# The strain along [001] under uniaxial stress at which TaVMoO8 (Cm) attains a specified effective electron mass

The effective electron mass of TaVMoO8 (Cm) is to be brought to 1.17 mₑ, within 0.01 mₑ, by adjusting the strain along [001] under uniaxial stress. All runs use r2SCAN in the unnamed code. Calculations are available only at the following settings: -2, -1, 0, +1 and +2 %.

The first run, at 0 %, gives 1.24 mₑ.

Being too high, the result calls for a second run to establish the direction. At +1 %, the value is 1.27 mₑ.

The straight line through the previous two results meets the target at about -2.3 %. Taking the nearest available setting, -2 %, the value obtained is 1.17 mₑ.

The target is thereby reached within the tolerance, which ends the search after a total of three runs.